# Search over the biaxial strain in the (0001) plane for a target volume per atom of NaRhO2 (R-3m)

The aim was to find the biaxial strain in the (0001) plane at which the volume per atom of NaRhO2 (R-3m) reached 10.55 Å³ within 0.03 Å³. This was determined from PET-OMat-S calculations in UPET. The grid of settings comprised -4.5, -3, -1.5 and 0 % only.

At 0 %, the initial calculation yielded 11.12 Å³. The result was too high. It is known that stretching a crystal usually gives it more volume. The search therefore moved to -3 %, and this run gave 10.73 Å³. According to a linear estimate based on the last two runs, the target lay at about -4.4 %. The next run was therefore made at -4.5 %, giving 10.56 Å³. This was within the tolerance, and the search ended.